For LaLuMgO4 (I4mm), the task is to tune the pressure until the volume per atom is 12.27 Å³ to within 0.02 Å³. The calculations were done with PBEsol in VASP. Keep in mind that runs are only possible at 0, 1.5, 3, 4.5 and 6 GPa, so the answer has to be one of those settings.

Starting at 4.5 GPa, the result is 12.06 Å³. As the value is too low and pressure lowers the volume per atom, the search shifts to 3 GPa. That run gave 12.17 Å³. The linear estimate from the last two runs is about 1.6 GPa. I used the nearest available setting, 1.5 GPa, and got 12.28 Å³. That sits within the tolerance of the target, so no further runs are needed. Total: three runs.

Here is the complete set of runs in the order they were made:

| pressure (GPa) | volume per atom (Å³) |
|---|---|
| 4.5 | 12.06 |
| 3 | 12.17 |
| 1.5 | 12.28 |